Which of these 13 crystals that contain neodymium has a formation energy of −0.67 eV/atom, within 0.10 eV/atom? We calculate the formation energy one candidate at a time, using PBEsol in VASP.

For every candidate, the mean atomic mass is known in advance. It is given below.

```
candidate   structure  mean atomic mass (u)
KNdTe2           R-3m                   110
NdPt3      Cu3Au type                   182
KNdMgHg         F-43m                   102
CaNdV2O5       P4/mmm                    41
NdIrGe3          I4mm                   111
NdMo6Te8          R-3                   116
K2LaNdO4        I-4m2                    53
LaNdZr2O7        Imma                    53
Nd2FeIrO6      P4/mmm                    63
NdCdPd          P-62m                   121
NdPt2Si2       I4/mmm                   118
CaNd2FeO6         R-3                    48
Nd2Zr2O7        Fd-3m                    53
```

In earlier results for crystals that contain neodymium, mean atomic mass and formation energy mostly rise together. A higher mean atomic mass points to a higher formation energy. The next candidate is picked on that basis. Run 1 is CaNd2FeO6. The formation energy comes out at −2.70 eV/atom. Too low. We choose NdPt2Si2, with a higher mean atomic mass of 118 u. It gives −1.04 eV/atom. A linear estimate puts the target at about 134 u in mean atomic mass. The nearest candidate left is NdCdPd, with 121 u. Result: −0.63 eV/atom. That matches the target of −0.67 eV/atom. This is the crystal sought.